The question considered here is which of 11 films with (001) faces reaches an electron affinity of 1.626 eV to within 0.100 eV. Calculations in GPAW with HSE06@PBE address it, candidate by candidate. The calculations were performed on crystal structures that had first been relaxed with r2SCAN.

Earlier calculations provide the band gap for every candidate. These values are collected below.

| candidate | crystal structure | film | band gap (eV) |
|---|---|---|---|
| Ag4WO4(001) | I4/mmm | 7.3 Å | 0.7 |
| NaSbO2(001) | C2/c | 10.9 Å | 2.7 |
| Na4ZnCdS4(001) | I222 | 5.4 Å | 3.2 |
| ZnSb(001) | Pbca | 12.1 Å | 0.7 |
| SnS2(001) | Fd-3m | 10.4 Å | 1.8 |
| CsI3(001) | Pnma | 15.1 Å | 2.8 |
| HfSe2(001) | P2_1/c | 6.6 Å | 2.3 |
| AgCl(001) | rock salt | 8.2 Å | 2.6 |
| CsAg2I3(001) | – | 12 Å, Ag at the surface | 1.9 |
| MgSe(001) | rock salt | 13.6 Å | 2.7 |
| RbCl(001) | rock salt | 16.7 Å | 6.0 |

The choice of candidates draws on earlier results for films with (001) faces, which indicate that a larger band gap mostly goes together with a smaller electron affinity. Starting with ZnSb(001), the calculated electron affinity is 4.101 eV. To lower the result, a candidate with a larger band gap is selected, namely Na4ZnCdS4(001) (3.2 eV). It yields 2.382 eV. Since the result exceeds the target, the next candidate is chosen with a larger band gap. This is RbCl(001), with a band gap of 6.0 eV, and its calculation yields 0.998 eV. The guiding rule, applied to the results gathered so far, confines the band gap of the wanted crystal to the range from 3.2 eV to 6.0 eV. No candidate that remains untried lies in that range, and the search accordingly concludes after three runs. Of the crystals examined, RbCl(001) came closest, with 0.998 eV.